### Choosing the biaxial strain in the (001) plane for a desired Fermi velocity in NbAl2Ni (I-4m2)

The target is a Fermi velocity of 2.990 ×10⁵ m/s for NbAl2Ni (I-4m2), with a tolerance of 0.010 ×10⁵ m/s, and the setting to be varied is the biaxial strain in the (001) plane. The calculations are done with r2SCAN in VASP 6.6.1. The calculations are possible at the settings -1.5, 0, +1.5 and +3 % and at no others.

The initial run is made at 0 % and gives 3.077 ×10⁵ m/s. With the value above the target and only one run available, it is not clear in which direction to proceed, so the setting is tried at -1.5 % as well. This gives 3.097 ×10⁵ m/s.

The result moved away from the target rather than towards it. A run on the other side, at +1.5 %, gives 2.990 ×10⁵ m/s. The value now agrees with the target of 2.990 ×10⁵ m/s within the tolerance, and the search is complete after three runs.